Objective: identify which of 14 films that contain magnesium has a surface energy of 0.95 J/m², within 0.05 J/m². The surface energy is calculated for one candidate at a time with r2SCAN in the unnamed code. Earlier calculations give the following values of mean nearest-neighbour distance for the candidates.

| candidate | crystal structure | film | mean nearest-neighbour distance (Å) |
|---|---|---|---|
| Mg4VO5(001) | I4/m | 6.4 Å | 2.09 |
| MgZnO2(11-20) | R-3m | 4.5 Å | 2.05 |
| MgCdSeS(11-20) | P3m1 | 8.3 Å | 2.46 |
| MgGeP2(010) | Pna2_1 | 4.1 Å | 2.28 |
| Mg2C(111) | antifluorite | 12.5 Å | 2.35 |
| MgZn3Cd2O6(10-10) | P31m | 10.2 Å | 1.96 |
| Na4MgTe2Cl2(100) | I4/mmm | 8.8 Å | 2.76 |
| MgSiO3(001) | C2/m | 22.2 Å | 1.69 |
| Mg4Zn3O7(001) | C2/m | 13.4 Å | 2.04 |
| Mg3N2(10-10) | P6_3/mmc | 6.0 Å | 2.03 |
| Mg2SnS3(10-10) | P-3m1 | 6.6 Å | 2.43 |
| Mg2Zn2SeS3(11-20) | P3m1 | 7.9 Å | 2.34 |
| Sr2MgSb2(100) | Cmc2_1 | 9.5 Å | 2.99 |
| MgGeO3(0001) | R-3 | 4.6 Å | 1.89 |

In earlier results for films that contain magnesium, crystals with a larger mean nearest-neighbour distance mostly had a lower surface energy, and this is used to direct the search.

Candidate 1: Sr2MgSb2(100). Calculated surface energy: 0.80 J/m². Since the value falls short of the target, the search moves to a smaller mean nearest-neighbour distance. Na4MgTe2Cl2(100), at 2.76 Å, gives 0.19 J/m². Na4MgTe2Cl2(100) moves the result in the wrong direction. The rule based on mean nearest-neighbour distance does not hold in this case, and the search is continued. To raise the result, MgGeP2(010) is chosen, whose mean nearest-neighbour distance is smaller (2.28 Å). Its value is 0.64 J/m². Linear estimate: target at mean nearest-neighbour distance ≈ 1.95 Å. Nearest remaining candidate: MgZn3Cd2O6(10-10), mean nearest-neighbour distance 1.96 Å. Result: 0.95 J/m². This crystal meets the criterion, which concludes the search.